Searching among sheets that contain silicon for a given in-plane Young's modulus

Among 9 sheets that contain silicon, we seek one whose in-plane Young's modulus is 147 N/m, to within 6 N/m. Each candidate is calculated in turn with PBE, using GPAW 26.7.0.

The mean nearest-neighbour distance of each candidate is known from earlier calculations and is listed in the following table.

| candidate | mean nearest-neighbour distance (Å) |
|---|---|
| Si7C | 2.0252 |
| Si5C3 | 1.8650 |
| Si3GeC4 | 1.8013 |
| SiGe3C4 | 1.8323 |
| GeSiC2 | 1.8108 |
| SiTe2 | 2.7256 |
| SiC | 1.7913 |
| SiSe2 | 2.4853 |
| CdSiCl6 | 2.2984 |

The choice is guided by a tendency seen in earlier results for sheets that contain silicon: a larger mean nearest-neighbour distance mostly goes with a lower in-plane Young's modulus.

We begin with Si3GeC4, for which the calculation gives 156 N/m. Since the value is too high, the next candidate should have a larger mean nearest-neighbour distance. We choose Si5C3 (1.8650 Å), which gives 123 N/m. A linear estimate from the last two results places the target near a mean nearest-neighbour distance of 1.8187 Å. The closest remaining candidate is GeSiC2, with 1.8108 Å. It yields 151 N/m. The result matches the target of 147 N/m within the tolerance, so this is the crystal we were looking for.